Among 10 crystals of two elements, one with a minimum direct gap of 3.4 eV is wanted, to within 0.1 eV. The minimum direct gap is obtained for each candidate in turn with vdW-DF-cx, using Quantum ESPRESSO 7.5. The geometries were taken from an earlier relaxation with rev-vdW-DF2.

The mean atomic mass of each candidate is already known and is listed below.

| candidate | mean atomic mass (u) |
|---|---|
| MoTe2 (P6_3/mmc) | 117 |
| WS2 (P6_3/mmc) | 83 |
| PbCl2 (P6_3mc) | 93 |
| PbO (P4/nmm) | 112 |
| MoO3 (Pnma) | 36 |
| BN (P6_3/mmc) | 12 |
| PbBr2 (P6_3mc) | 122 |
| BN (zinc blende) | 12 |
| BN (Fmm2) | 12 |
| PbI2 (P6_3mc) | 154 |

For crystals of two elements, previous results indicate that the mean atomic mass and the minimum direct gap tend to move in opposite directions, a higher mean atomic mass mostly accompanying a smaller minimum direct gap. The next candidate is chosen with this in mind.

1. First, PbBr2 is calculated, giving a minimum direct gap of 2.5 eV.
2. This is too low, so the next candidate has a lower mean atomic mass: PbCl2, with 93 u. It gives 3.1 eV.
3. A linear estimate based on the last two results puts the required mean atomic mass at about 79 u. The nearest candidate left is WS2, with 83 u, and the calculation gives 1.8 eV.
4. With WS2 the result moves the wrong way, so the mean atomic mass is only a rough guide. The search continues from here. Since the result falls short of the target, MoO3 is chosen next for its lower mean atomic mass of 36 u. Its value is 2.6 eV.
5. The result is below the target, which points to a crystal with a lower mean atomic mass. BN (P6_3/mmc), whose mean atomic mass is 12 u, gives 3.5 eV.

This is the crystal sought, as its value is close enough to 3.4 eV.